Search over biaxial strain in the (010) plane for a given strain normal to the plane of Fe2Co (Fmmm)

This part of the data set records a search for the biaxial strain in the (010) plane that brings the strain normal to the plane of Fe2Co (Fmmm) to 0.5 %, to within 0.1 %, using calculations with PBEsol in VASP. Runs can be carried out at -1.5, -0.75, +0.75 and +1.5 % and at no other settings.

The search begins at -1.5 %, where the result is 1.1 %. The result up to here was too high. Given that a crystal that is stretched in a plane usually gets thinner across it, the appropriate next setting was +0.75 %, and it gave -0.6 %. A straight line through the last two runs reaches the target at about -0.71 %. The nearest available setting is -0.75 %, and the run there gives 0.5 %. That result lies close enough to the target of 0.5 %, and no further runs were needed.